We search 8 crystals of space group Pmn2_1 that contain nitrogen for a Debye temperature of 395.3 K, within 30.0 K. Candidates are calculated one by one with PBEsol in the unnamed code.

The candidates and their known mean atomic mass are as follows.

| candidate | mean atomic mass (u) |
|---|---|
| ZrHfN | 94.6 |
| B2PN | 16.7 |
| ScInN2 | 46.9 |
| TiWN | 81.9 |
| SiCN2 | 17.0 |
| ZrTiN | 51.0 |
| HfTiN | 80.1 |
| Al2PN | 24.7 |

Among crystals of space group Pmn2_1 that contain nitrogen, those with a higher mean atomic mass mostly have a lower Debye temperature, according to earlier results. The search follows this. The first calculation, for TiWN, gives a Debye temperature of 533.4 K. This lies above the target. We move to a higher mean atomic mass and pick ZrHfN (94.6 u). It gives 407.9 K. This crystal fits. No further candidate is needed.